# Tuning the density of LaN (rock salt) by varying the share of La replaced by Y

We look for the share of La replaced by Y that brings the density of LaN (rock salt) to 6.3 g/cm³, with a tolerance of 0.1 g/cm³, using r2SCAN calculations in VASP. Calculations can only be run at the following settings: 0, 25, 50, 75 and 100 %.

A first run at 75 % yields 6.1 g/cm³. This is too low. With only one run it is not clear which way to go, so a second run is made at 100 %. It gives 5.8 g/cm³. A straight line through the last two runs reaches the target at about 58 %. The nearest available setting is 50 %, which gives 6.3 g/cm³. This is within the tolerance, so the search stops here.